## Searching crystals of four elements for a set maximum zone-centre phonon frequency without LO shift

Of 13 crystals of four elements, we looked for one with a maximum zone-centre phonon frequency without LO shift of 343.18 cm⁻¹ to within 20.00 cm⁻¹, calculating the maximum zone-centre phonon frequency without LO shift with SevenNet-l3i5 in SevenNet for one candidate at a time. The mean nearest-neighbour distance of each candidate was known from earlier calculations:

```
candidate     structure  mean nearest-neighbour distance (Å)
Mg4Hg2TeSe5        P3m1                                2.652
CoNi3Si3Ge           Pm                                2.299
SrCaHf2O6        P4/mmm                                2.231
ScTaGe2O6        P4/mmm                                2.107
CsRbGeF6           P3m1                                2.116
LiInSeS      I2_12_12_1                                2.510
HfV2CN2            P3m1                                2.120
AlGa3Ag4Te8          C2                                2.704
GaInAsP             R3m                                2.461
SrHf2PbO6         P-6m2                                2.248
Sr2TaRuO6          C2/m                                2.118
CrMoCN             P3m1                                2.059
BaSrHgP2         Cmc2_1                                2.834
```

Earlier results for crystals of four elements showed that those with a larger mean nearest-neighbour distance mostly had a lower maximum zone-centre phonon frequency without LO shift, and this guided the choice.

1. We started with HfV2CN2, which gave 735.56 cm⁻¹.
2. To bring the value down, we picked LiInSeS, with a larger mean nearest-neighbour distance of 2.510 Å, and obtained 340.87 cm⁻¹.

This was the crystal the search had been looking for, found after two runs.